To find a crystal with a surface energy of 0.948 J/m², within 0.050 J/m², candidates from a set of 11 films that contain magnesium are calculated one by one. The calculations use HSE06 in the unnamed plane-wave code. The table below lists the mean nearest-neighbour distance of each candidate, taken from earlier calculations.

```json
[
  {"candidate": "MgZnTe2(110)", "crystal structure": "I-42d", "film": "11.1 Å", "mean nearest-neighbour distance (Å)": 2.6593},
  {"candidate": "MgZn2P2(11-20)", "crystal structure": "P-3m1", "film": "3.9 Å", "mean nearest-neighbour distance (Å)": 2.4010},
  {"candidate": "MgZn2Hg2Te5(100)", "crystal structure": "I-4m2", "film": "8.9 Å", "mean nearest-neighbour distance (Å)": 2.6858},
  {"candidate": "Mg2CdSe3(010)", "crystal structure": "Cc", "film": "12.7 Å", "mean nearest-neighbour distance (Å)": 2.5530},
  {"candidate": "MgNiO3(0001)", "crystal structure": "R-3", "film": "4.5 Å", "mean nearest-neighbour distance (Å)": 1.8521},
  {"candidate": "Mg6Se5S(010)", "crystal structure": "C2/m", "film": "5.7 Å", "mean nearest-neighbour distance (Å)": 2.6202},
  {"candidate": "MgTe(11-20)", "crystal structure": "NiAs type", "film": "10.5 Å", "mean nearest-neighbour distance (Å)": 2.8549},
  {"candidate": "Mg2C(111)", "crystal structure": "antifluorite", "film": "9.4 Å", "mean nearest-neighbour distance (Å)": 2.3420},
  {"candidate": "MgGeO3(10-11)", "crystal structure": "R-3", "film": "12.3 Å", "mean nearest-neighbour distance (Å)": 1.8576},
  {"candidate": "MgVO3(110)", "crystal structure": "Cmcm", "film": "18.6 Å", "mean nearest-neighbour distance (Å)": 1.7946},
  {"candidate": "MgSiO3(110)", "crystal structure": "Cmcm", "film": "10.3 Å", "mean nearest-neighbour distance (Å)": 1.7955}
]
```

Within films that contain magnesium, previous results show an opposite trend between the two properties: as the mean nearest-neighbour distance increases, the surface energy mostly decreases. The next candidate is chosen with this in mind. First, MgTe(11-20) is calculated. Its surface energy is 0.451 J/m². The last result is too low, so a crystal with a smaller mean nearest-neighbour distance is next: MgZn2P2(11-20), whose mean nearest-neighbour distance is 2.4010 Å. It gives 0.697 J/m². A linear estimate from the last two results places the target near a mean nearest-neighbour distance of 1.9379 Å. The closest remaining candidate is MgGeO3(10-11), at 1.8576 Å. It gives 1.691 J/m². Drawing a straight line through the last two points gives a mean nearest-neighbour distance of roughly 2.2638 Å for the target, and the nearest remaining candidate, Mg2C(111) (2.3420 Å), yields 0.954 J/m². This crystal fits the search, and no further candidates are needed.